This section looks for the biaxial strain in the (001) plane that brings the shear modulus of C (diamond) to 559 GPa within 4 GPa. Each run is a PBEsol calculation in Quantum ESPRESSO 7.5. Calculations are limited to this set: -2.4, -1.2, 0, +1.2 and +2.4 %.

At 0 %, our first calculation gives 529 GPa. Too low so far. To see which way the value moves, we try -2.4 % and get 568 GPa.

With the target between the results at -2.4 % and 0 %, the next setting is -1.2 %, which gives 549 GPa. Between -2.4 % and -1.2 % there is no further setting to try, and neither of them lands within the tolerance of the target. Of the two, -2.4 % comes closest with 568 GPa. If we draw a straight line between the results, 559 GPa is reached at about -1.8 %.